We want the share of Mg replaced by Zn at which the volume per atom of Mg3CoF8 (C2/m) comes to 10.94 Å³, give or take 0.03 Å³. Calculations with r2SCAN in VASP 6.6.1 should tell us. The choice is restricted to the settings we can actually run, which are 0, 33.3, 66.7 and 100 %.

Our first run is at 33.3 %. It comes out at 11.15 Å³. Too high so far. One run is not enough to know which way to go, so a second one at 100 % follows, giving 11.58 Å³.

From the last two runs, a linear estimate lands at about 1 %. The closest setting we can use is 0 %. Result: 10.94 Å³. That result is within the tolerance, which wraps up the search after three runs.